Which biaxial strain in the (001) plane gives NbAlO4 (C2/m) a minimum direct gap of 5.351 eV within 0.010 eV? Calculations with HSEsol in the unnamed code answer this. All structures were taken from an earlier relaxation with PBE. Runs are restricted to -4.5, -3, -1.5 and 0 %, with no intermediate settings possible.

The first run, at 0 %, gives 5.279 eV. Since the first run, at the extreme setting, came out too low, the search can only move in one direction. -3 % comes next and gives 5.328 eV. A straight line through the two latest results crosses the target at roughly -4.4 %. With -4.5 % as the nearest available setting, the run gives 5.380 eV. Between the neighbouring settings -4.5 % and -3 %, the result crosses 5.351 eV, but neither setting lands within the tolerance. The nearest result is 5.328 eV, at -3 %. Interpolating linearly between the two gives about -3.7 % for the target.